This section searches for the pressure that gives Ti2PtMoSi4 (Pm) a density of states near the Fermi level of 0.604 states/eV per atom, within 0.007 states/eV per atom, using PBE in VASP 6.6.1. All structures were first relaxed with PBEsol and then used as they were. Runs are limited to 0, 4, 8 and 16 GPa, and no other setting can be chosen.

A first run at 0 GPa yields 0.461 states/eV per atom. The first run used the setting at one end of the available range, and its result was too low. That leaves only the settings on one side, so the workflow moves on to 8 GPa, which gives 0.470 states/eV per atom.

We moved in the right direction but are not there yet. Going further, to 16 GPa, gives 0.604 states/eV per atom. The result is within the tolerance, which ends the search.

The following table gives each run from the steps above, in the order in which they were made.

```
pressure (GPa),DOS within 0.2 eV of the Fermi level (states/eV per atom)
0,0.461
8,0.470
16,0.604
```